Among 11 crystals that contain antimony, a crystal with a density of states near the Fermi level of 0.10 states/eV per atom within 0.02 states/eV per atom is sought. The candidates are calculated one after another with RPBE in GPAW 26.7.0.

Earlier calculations provide the mean nearest-neighbour distance for each candidate, as summarized below.

```json
[
  {"candidate": "Ga2BSbP2", "structure": "P3m1", "mean nearest-neighbour distance (Å)": 2.35},
  {"candidate": "InSb", "structure": "P4/mmm", "mean nearest-neighbour distance (Å)": 3.36},
  {"candidate": "BSb", "structure": "CsCl type", "mean nearest-neighbour distance (Å)": 2.78},
  {"candidate": "PtSb", "structure": "NiAs type", "mean nearest-neighbour distance (Å)": 2.81},
  {"candidate": "ScSb", "structure": "rock salt", "mean nearest-neighbour distance (Å)": 2.97},
  {"candidate": "Ag2AuSb", "structure": "P3m1", "mean nearest-neighbour distance (Å)": 2.97},
  {"candidate": "AlSbP2", "structure": "P-4m2", "mean nearest-neighbour distance (Å)": 2.50},
  {"candidate": "AlSb", "structure": "rock salt", "mean nearest-neighbour distance (Å)": 2.90},
  {"candidate": "AlGa2Sb2N", "structure": "I-4m2", "mean nearest-neighbour distance (Å)": 2.42},
  {"candidate": "SnSb", "structure": "P4/mmm", "mean nearest-neighbour distance (Å)": 3.11},
  {"candidate": "AlSb", "structure": "P4/mmm", "mean nearest-neighbour distance (Å)": 3.10}
]
```

In earlier results for crystals that contain antimony, crystals with a larger mean nearest-neighbour distance were mostly found to have a higher density of states near the Fermi level, and this was taken into account in choosing the next candidate.

1. The search is begun with ScSb, giving 0.18 states/eV per atom.
2. The value is too high, and PtSb, having a smaller mean nearest-neighbour distance of 2.81 Å, is therefore examined. It gives 0.50 states/eV per atom.
3. The rule of thumb is not borne out by PtSb, whose result lies further from the target. Factors other than the mean nearest-neighbour distance are evidently involved, and further candidates are calculated. To lower the result, a crystal with a smaller mean nearest-neighbour distance is selected: Ga2BSbP2 (2.35 Å). Its calculation yields 0.11 states/eV per atom.

This crystal is therefore the one that was sought, and the search was concluded after three runs.